Using PET-OMAD-S in UPET, we search for the strain along [100] under uniaxial stress at which TiSi2 (Fddd) has a transverse strain of -0.11 %, to within 0.03 %. Calculations are available only at -2.4, -1.2, +1.2 and +2.4 %.

At +2.4 %, the first calculation yields -0.26 %. It is known that a crystal that is stretched in one direction usually shrinks across it. As the result was too low, the search moved to +1.2 % and obtained -0.13 %. This result lies within the tolerance, which ends the search after two runs.